Calculations with MACE-MPA-0 in MACE are carried out at several settings of biaxial strain in the (10-10) plane in order to determine where the in-plane stress of Ti2NbVN4 (R3m) reaches -6.409 GPa, within 1.000 GPa. Runs can be carried out at -3, -1.5, +1.5 and +3 % only.

Starting at -3 %, the value obtained is -13.024 GPa. With the value too low, the relation that more stretching needs more tensile stress determines the side on which to continue. The run at -1.5 % returns -6.052 GPa.

This value agrees with the target of -6.409 GPa within the tolerance, so no further run is required. From the runs on either side, the setting that gives exactly -6.409 GPa is estimated by interpolation to be about -1.58 %.